We screened 9 films with (010) faces that contain tellurium for an ionisation energy of 4.5 eV, within 0.1 eV, by calculating one candidate at a time with PBEsol in GPAW 26.7.0. The following table lists the candidates together with their mean nearest-neighbour distance, taken from earlier calculations.

```
candidate,crystal structure,film,mean nearest-neighbour distance (Å)
ZnCd3Te4(010),Cm,4.5 Å,2.6461
InTe(010),C2/m,4.4 Å,2.8292
SnPb2TeSe2(010),Imm2,6.2 Å,2.8269
ZnBeTeS(010),Cm,9.7 Å,2.2254
Ge2Sb2Te5(010),Cm,12.0 Å,2.8008
Zn5Te4Se(010),Cm,8.5 Å,2.5126
Cd5Te4Se(010),R3m,4.5 Å,2.6827
VNiTe4(010),P2_1/m,7.2 Å,2.4898
Ge3SnTe4(010),Cm,8.4 Å,2.8007
```

Candidates were chosen according to earlier findings for films with (010) faces that contain tellurium, in which a larger mean nearest-neighbour distance mostly accompanied a lower ionisation energy. The calculation for SnPb2TeSe2(010), the first candidate, yielded 4.2 eV. The value lay below the target, and the search moved to a smaller mean nearest-neighbour distance. The candidate Cd5Te4Se(010), with a mean nearest-neighbour distance of 2.6827 Å, gave 5.4 eV. A linear estimate based on the last two results gave a mean nearest-neighbour distance of about 2.7909 Å. The candidate Ge3SnTe4(010), with 2.8007 Å, was closest and resulted in 4.5 eV. The result met the target of 4.5 eV within the tolerance, and this crystal was taken as the one sought.